**Finding the biaxial strain in the (010) plane that gives Hf3TiN4 (C2/m) a chosen strain normal to the plane**

We ask at which biaxial strain in the (010) plane the strain normal to the plane of Hf3TiN4 (C2/m) reaches −0.46 %, within 0.10 %, and answer with PBE calculations in the unnamed plane-wave code. Here the calculation accepts only a few settings, namely -1.5, -0.75, +0.75 and +1.5 %.

We start with −1.5 % and obtain 1.05 %. So far the result is too high. We know that a crystal that is stretched in a plane usually gets thinner across it. This points us to +0.75 %, and the run there gives −0.49 %. With this value inside the tolerance, the search is complete after two runs.